Search over strain along [001] under uniaxial stress for a target uniaxial stress of NdS (rock salt)

I wanted to find the strain along [001] under uniaxial stress at which the uniaxial stress of NdS (rock salt) reaches -4.320 GPa, within 0.400 GPa, using PBE calculations in the unnamed code. Only the settings -2.4, -1.2, +1.2 and +2.4 % are open to me for calculations.

I began with a run at +2.4 %, which gave 3.408 GPa. The last value was too high. Because more stretching needs more tensile stress, I chose +1.2 % for the next run, and it gave 1.831 GPa. The linear estimate from the two latest runs is -3.5 %. Taking the nearest setting, -2.4 %, I obtained -4.584 GPa. The result lies within the tolerance of the target, so no further runs are needed.

I summarize the runs in the table that follows, keeping the order in which they were run.

| strain (%) | uniaxial stress (GPa) |
|---|---|
| 2.4 | 3.408 |
| 1.2 | 1.831 |
| -2.4 | -4.584 |